The task is to find the biaxial strain in the (0001) plane at which GaInAsP (P3m1) has a volume per atom of 24.855 Å³, to within 0.060 Å³. Calculations with MACE-MPA-0, performed in MACE, provide the answer. Each run must use one of the following settings: -2.4, -1.6, -0.8 and 0 %.

The first run, at 0 %, gives 25.326 Å³. Because the current value is too high and stretching a crystal usually gives it more volume, the setting is moved accordingly. The run at −1.6 % gives 24.724 Å³. The target lies between the results at −1.6 % and 0 %, so the next run is made at −0.8 %, between them. It gives 25.022 Å³. Since −1.6 % and −0.8 % are neighbouring settings whose results bracket the target of 24.855 Å³, and neither result is within the tolerance, no available setting satisfies the condition. The nearest result is 24.724 Å³, obtained with −1.6 %. By linear interpolation the target corresponds to about −1.25 %.

For reference, the following table summarises every run in the sequence in which it was performed.

| strain (%) | volume per atom (Å³) |
|---|---|
| 0 | 25.326 |
| −1.6 | 24.724 |
| −0.8 | 25.022 |